**Finding a crystal with the right density among crystals that contain oxygen**

Our question: among 15 crystals that contain oxygen, which one has a density of 5.499 g/cm³, to within 0.200 g/cm³? Each candidate is calculated separately with PBE in CP2K. We already have the mean atomic mass for all the candidates, as listed here.

```
candidate     structure  mean atomic mass (u)
LiNiAsO4            I-4                  29.2
CdO           rock salt                  64.2
LaOF               R-3m                  58.0
Sr3GaPO7         P6_3mc                  39.6
KHf2BiO6           Amm2                  70.1
Sc6TaNbO14           C2                  34.9
Zr3SnO8           I-42m                  43.4
KLaZr2O6          I-42m                  45.6
Ba6Sr6Pb4SO3       Fmm2                 112.9
HfSnPb2O6          Amm2                  80.8
Sc2O3             P-3m1                  27.6
NbVO5                Cm                  32.0
W2SiGeO8           Pmmm                  49.7
Ba2YNbO6          Fm-3m                  55.2
Ca3P2O8            R-3m                  23.9
```

Earlier results for crystals that contain oxygen show that those with a higher mean atomic mass mostly have a higher density. We can use this to guide our choice.

Our first calculation is for NbVO5, with a result of 3.869 g/cm³. The result is below the target. Following the rule of thumb, we move to a higher mean atomic mass and choose Ba2YNbO6 (55.2 u), which gives 5.877 g/cm³. From a linear estimate through the last two points, the target lay near a mean atomic mass of 50.8 u. The nearest candidate left was W2SiGeO8, with 49.7 u. Its result was 7.973 g/cm³. The rule of thumb did not hold for W2SiGeO8, whose result moved away from the target. Other things besides the mean atomic mass play a role, so the search goes on. To bring the value down toward the target, we try Sc6TaNbO14, with a lower mean atomic mass of 34.9 u. The result is 4.869 g/cm³. A linear estimate from the last two results suggests a mean atomic mass of about 37.9 u. Among the crystals still left, Sr3GaPO7 is nearest, at 39.6 u. Its result is 3.912 g/cm³. Against our expectation, Sr3GaPO7 gives a result further from the target. Clearly more than the mean atomic mass matters here, and we carry on. We are below the target, so we go to KLaZr2O6, whose mean atomic mass of 45.6 u is higher. This gives 5.359 g/cm³. This crystal matches the target closely enough, and the search is complete.